## Finding the right pressure for a chosen density in ZnCuH3 (cubic perovskite)

We look for the pressure that gives ZnCuH3 (cubic perovskite) a density of 5.4 g/cm³, within 0.1 g/cm³. Each run is a PBE calculation in SIESTA. Runs were possible at a fixed set of settings only. These were 0, 3, 6 and 12 GPa.

We start at 0 GPa. The result is 5.0 g/cm³.

It is known that pressure raises the density. With the value too low, the search turns to 6 GPa. The result there is 5.4 g/cm³. This is close enough to the target of 5.4 g/cm³. The search stops after two runs.